Among 10 films that contain aluminium, a crystal with a work function of 4.70 eV, within 0.03 eV, is sought. The candidates are calculated individually with PBE in CP2K. For each candidate, the mean nearest-neighbour distance has already been calculated. These values are as follows.

```
candidate         crystal structure                     film  mean nearest-neighbour distance (Å)
AlIr(11-20)                    R-3m                    5.6 Å                               2.5380
AlCo(110)                         –   8 Å, Al at the surface                               2.4246
AlNiPtAs(100)                Pmn2_1                    3.7 Å                               2.4379
GaAlAs2(110)                 P4/mmm                   13.4 Å                               2.6165
TiAl3Ni(001)                      –  10 Å, Ni at the surface                               2.5200
AlNi2Si(110)                      –   8 Å, Si at the surface                               2.4516
Zr2Al3Ir3(111)                    –   9 Å, Al at the surface                               2.7170
Ti2Al7Pt6(10-10)                  –  11 Å, Ti at the surface                               2.4985
TiAl3CuPt(010)                 Amm2                    5.5 Å                               2.6265
AlMoGe(001)                       –   8 Å, Al at the surface                               2.6532
```

In earlier results for films that contain aluminium, the mean nearest-neighbour distance and the work function mostly move in opposite directions, so that a larger mean nearest-neighbour distance tends to accompany a smaller work function. This informs the choice of candidate. The search starts with GaAlAs2(110), and the result is 4.59 eV. Being too low, the last result points to a smaller mean nearest-neighbour distance. AlIr(11-20), with 2.5380 Å, is calculated next and gives 4.60 eV. The last value being too low, TiAl3Ni(001) follows, with a smaller mean nearest-neighbour distance of 2.5200 Å. It returns 4.71 eV. With this result inside the tolerance, the crystal is identified and the search stops.